**Among crystals of space group Imm2, a crystal with the wanted bulk modulus**

Out of 13 crystals of space group Imm2, we want the one with a bulk modulus of 130 GPa within 8 GPa. The bulk modulus comes from PET-OMAD-S calculations in UPET, done candidate by candidate.

From earlier calculations we already know the volume per atom of every candidate. Here they are:

| candidate | volume per atom (Å³) |
|---|---|
| HfTa2Nb2C5 | 11.2 |
| NbAg3Se4 | 25.6 |
| Al2In3Sb3N2 | 22.7 |
| Al2In3Sb3P2 | 28.3 |
| AlB4Sb2As3 | 16.9 |
| Mg5TeSe4 | 27.4 |
| In3BiTe4Se2 | 28.4 |
| AlCuPt | 13.4 |
| Hf2TiCN2 | 11.0 |
| Al2InSb2As | 28.7 |
| Ga2In3As4P | 25.4 |
| ZrHf3TiN5 | 11.1 |
| Ti3Al6CuPt2 | 14.8 |

Earlier results for crystals of space group Imm2 show that those with a larger volume per atom mostly have a lower bulk modulus. We use this to guide the choice among the candidates. For NbAg3Se4, the first candidate, the bulk modulus is 21 GPa. To bring the value up we choose a smaller volume per atom: AlB4Sb2As3 has 16.9 Å³ and gives 100 GPa. The linear estimate says a volume per atom of about 13.6 Å³. We pick AlCuPt, whose volume per atom of 13.4 Å³ is the closest available, and obtain 173 GPa. A straight line through the last two results puts the target at a volume per atom of about 15.5 Å³. Of the candidates left, Ti3Al6CuPt2 comes nearest (14.8 Å³), and it gives 128 GPa. That meets the target of 130 GPa within the tolerance, and the search stops here.